# Exercise: the biaxial strain in the (100) plane that gives Ti2Mo2CN (Imm2) a chosen volume per atom

Exercise: at which biaxial strain in the (100) plane does the volume per atom of Ti2Mo2CN (Imm2) reach 12.461 Å³, within 0.030 Å³? Calculations with r2SCAN in VASP answer this. We may compute the crystal at -4.5, -3, -1.5 and 0 % and at no other setting.

A first run at 0 % yields 12.647 Å³.

Because stretching a crystal usually gives it more volume, a result that is too high calls for -1.5 % next. It gives 12.444 Å³.

This is within the tolerance, and the search stops here, after two runs.

Exactly 12.461 Å³ would lie at about -1.37 %, by interpolation between the runs.